This section describes a search among 13 films that contain germanium for one whose ionisation energy equals 4.34 eV, within 0.09 eV. Each candidate is calculated individually with PBE in VASP.

Earlier calculations provide the band gap for every candidate, as summarised in the following table.

```
candidate	crystal structure	film	band gap (eV)
Ga2SiGeO7(010)	Cm	12.2 Å	1.90
Si2Ge3Sn(100)	I-4m2	4.1 Å, H-capped	1.38
SnGeSiC(11-20)	R3m	3.8 Å	0.83
Ti2Ge3O10(001)	–	7 Å, Ti at the surface	1.55
GeSe2(100)	Fdd2	6.9 Å	1.14
Mg6SiGeSn(100)	Imm2	4.6 Å	0.47
NaGeN(11-20)	P6_3mc	6.2 Å	0.89
Ge2SiN4(010)	P2_1/m	6.1 Å	1.29
Li4SiGeS6(010)	Cm	11.8 Å	2.42
Si3GeSn2(100)	Imm2	8.3 Å, H-capped	0.74
Si2GeSn(11-20)	R3m	6.2 Å, H-capped	1.42
Si3Ge(100)	C2	6.7 Å, H-capped	0.61
Ge15As2N18(0001)	–	8 Å, As at the surface	0.92
```

The selection of candidates is guided by earlier results for films that contain germanium, in which a larger band gap mostly goes with a higher ionisation energy.

1. Starting with Si2Ge3Sn(100), the result obtained is 4.72 eV.
2. Being above the target, this result points to a crystal with a smaller band gap. GeSe2(100), whose band gap is 1.14 eV, gives 5.36 eV.
3. The outcome for GeSe2(100) runs against the rule of thumb, as it moves away from the target. The band gap is therefore not a complete guide, and further candidates are considered. Being above the target, this result points to a crystal with a smaller band gap. Si3Ge(100), whose band gap is 0.61 eV, gives 4.35 eV.

This crystal is therefore the one sought, and the search ends after three runs.